Which of 13 crystals that contain gallium has a minimum direct gap of 1.043 eV, within 0.090 eV? The minimum direct gap is calculated with LDA in GPAW 26.7.0, one candidate at a time. The mean nearest-neighbour distance of every candidate has been calculated before. These values appear in the table.

```
candidate	mean nearest-neighbour distance (Å)
Al2GaP3 (I-4m2)	2.3521
GaSe (R-3m)	2.4284
YGaN2 (I-42d)	2.0438
AlGa2AsP2 (I-4m2)	2.3722
GaAl3As4 (P-4m2)	2.4389
GaInAg2Te4 (I-4)	2.6558
Ga5As4P (Imm2)	2.4053
Ga4As3P (P3m1)	2.4042
Ga2AsP (Cm)	2.3738
GaAlP2 (P-4m2)	2.3518
GaAs (zinc blende)	2.4389
Al2GaSb2P (Imm2)	2.4512
GaAlN2 (P-4m2)	1.9026
```

The choice is guided by earlier results. For crystals that contain gallium, a larger mean nearest-neighbour distance mostly means a smaller minimum direct gap. The first candidate is AlGa2AsP2. Its minimum direct gap comes out at 1.371 eV. Since the result is too high, the next choice is Al2GaSb2P, with a larger mean nearest-neighbour distance of 2.4512 Å. The calculation gives 0.584 eV. The last two results, joined by a straight line, suggest a mean nearest-neighbour distance of about 2.4051 Å. Next is Ga5As4P, whose mean nearest-neighbour distance of 2.4053 Å comes nearest. It gives 0.680 eV. The value falls short. A smaller mean nearest-neighbour distance should help, so Ga2AsP (2.3738 Å) is next. It gives 1.051 eV. This crystal is the one we were looking for. The search ends after four runs.